The aim is to find which of 8 crystals of space group Amm2 has an effective electron mass of 0.43 mₑ, to within 0.01 mₑ. The effective electron mass is calculated for one candidate at a time with r2SCAN+D3(BJ) in the unnamed plane-wave code.

The band gap of each candidate is known from earlier calculations and is listed below.

```json
[
  {"candidate": "Ag5PS4I2", "band gap (eV)": 1.4},
  {"candidate": "Al3PN2", "band gap (eV)": 1.1},
  {"candidate": "Zn3CdO4", "band gap (eV)": 0.8},
  {"candidate": "B3PN2", "band gap (eV)": 1.0},
  {"candidate": "NaYZr2O6", "band gap (eV)": 4.1},
  {"candidate": "Zn3CdS2O2", "band gap (eV)": 1.4},
  {"candidate": "BaSrZn2S2O2", "band gap (eV)": 2.8},
  {"candidate": "B2PN", "band gap (eV)": 1.1}
]
```

Previous results show a tendency, within crystals of space group Amm2, for a larger band gap to go with a larger effective electron mass. This informs the order in which candidates are examined.

First to be calculated is Zn3CdS2O2, with an effective electron mass of 0.19 mₑ. This is too low, so a crystal with a larger band gap comes next: BaSrZn2S2O2, whose band gap is 2.8 eV. It gives 0.43 mₑ. This is the crystal that was sought, and the search ends here.